# Screening crystals that contain calcium for a prescribed band gap

Which of the 15 crystals that contain calcium has a band gap of 3.139 eV? A result within 0.200 eV is accepted, and the band gap is obtained for each candidate separately from PBEsol calculations in GPAW 26.7.0.

The mean nearest-neighbour distance of each candidate is known from earlier calculations and is listed in the table below.

| candidate | mean nearest-neighbour distance (Å) |
|---|---|
| Ca6As2Br3Cl3 (P-4m2) | 2.8517 |
| Ca2TiSnO6 (P4mm) | 2.0346 |
| CaSn2BiAs (P3m1) | 2.9667 |
| CaCdO2 (P4/mmm) | 2.3586 |
| Ca3CdO4 (Pm-3m) | 2.3751 |
| CaSi2 (P6/mmm) | 2.6088 |
| CaF2 (fluorite) | 2.3492 |
| CaHgF4 (P4/mmm) | 2.3636 |
| Ca2Ga3Pb3 (P-4m2) | 3.1906 |
| CaRh2O6 (P-31m) | 1.9890 |
| CaCO3 (R-3c) | 1.5034 |
| CaGa2Si2 (P4mm) | 2.6367 |
| BaCaZr2O6 (P4/mmm) | 2.2235 |
| CaZr2PbO6 (Pmm2) | 2.0977 |
| Sr2CaPbO (P4/mmm) | 2.7041 |

The selection is guided by earlier results for crystals that contain calcium, in which a larger mean nearest-neighbour distance mostly accompanies a smaller band gap.

A first calculation is made for Sr2CaPbO, giving 0.000 eV. The value lies below the target. A candidate with a smaller mean nearest-neighbour distance is therefore needed, and CaZr2PbO6, with 2.0977 Å, is calculated, giving 3.289 eV. This crystal is therefore the one sought, and the search is ended.